We want to find the share of Sn replaced by Pb that brings the mean nearest-neighbour distance of SnSe (rock salt) to 3.0322 Å, with a tolerance of 0.0040 Å, using PBE calculations in the unnamed plane-wave code. In this exercise the calculations can be carried out only at the settings 0, 25, 50, 75 and 100 %, so the answer must be chosen from among these values.

We begin at 75 % and obtain 3.0909 Å. The value is above the target. Since one run alone does not show the direction, we try 50 % next and obtain 3.0721 Å.

We are closer but not yet there, so we continue in the same direction to 0 %, where we find 3.0320 Å. Since this is close enough to the target of 3.0322 Å, no further runs are needed. Interpolation between the calculated points puts the setting for exactly 3.0322 Å at roughly 0.2 %.